### The pressure at which HgTe (zinc blende) reaches the target volume per atom

For HgTe (zinc blende), the volume per atom is to be brought to 24.2 Å³, within 0.6 Å³, by varying the pressure. Calculations with PBE in the unnamed plane-wave code supply the values. Only the settings -2, -1, 0, 1.8, 4.2, 9, 18, 30, 45 and 60 GPa can be computed.

The search begins at 18 GPa, which gives 28.2 Å³. The value so far is too high. Since pressure lowers the volume per atom, the next setting is 60 GPa. It gives 22.4 Å³. A straight line through the last two runs reaches the target at about 47.0 GPa. The nearest available setting is 45 GPa, which gives 23.9 Å³. The target was 24.2 Å³. This result is within the tolerance, so no further run is needed.